Question: what biaxial strain in the (0001) plane gives C (P6_3/mmc) a mean nearest-neighbour distance of 1.431 Å, within 0.001 Å? Runs at several settings with optB88-vdW in VASP 6.6.1 answer it. Only the following settings can be run: -1, -0.5, 0, +0.5 and +1 %.

The first run, at 0 %, gives 1.424 Å. So far the result is too low. From physics we know that stretching a crystal usually moves its atoms apart. Following that, the next run is at +1 %, which gives 1.438 Å. The linear estimate from the last two runs is about +0.50 %. The nearest setting that can be used is +0.5 %. It gives 1.431 Å. The result falls within the tolerance. No further runs are needed.